For Ca2Sn3Pb3 (P-4m2), find the share of Sn replaced by Sb at which the formation energy comes to -0.354 eV/atom within 0.001 eV/atom. Each run is a calculation with PBE in VASP 6.6.1. Results can be obtained for 0, 33.3, 66.7 and 100 %, and for no other settings.

To begin, 33.3 % is tried, giving -0.357 eV/atom.

The result lies below the target. To find the direction, a second run is made at 0 %: -0.353 eV/atom. That result is close enough to the target of -0.354 eV/atom, and the search stops after two runs.